We want to find the pressure at which ReWS4 (P-6m2) has a change in volume per atom of -5.463 %, give or take 0.200 %. To do so, we run calculations with rev-vdW-DF2 in VASP 6.6.1. Only the following settings can be computed: 1, 2, 3 and 4 GPa.

The search opens at 4 GPa, with a result of -6.849 %. The first run already used a setting at one end of the available range, and its result came out too low. That leaves only settings on one side to try, so the next run uses 2 GPa. It gives -4.133 %. If the result changed in a straight line, the target would lie at about 3.0 GPa. The run at 3 GPa, the nearest available setting, gives -5.587 %. With this, the target of -5.463 % is met within the tolerance, and no further runs are needed.

For reference, all the runs mentioned so far are collected here in the order they were made.

```
pressure (GPa)  change in volume (%)
4                             -6.849
2                             -4.133
3                             -5.587
```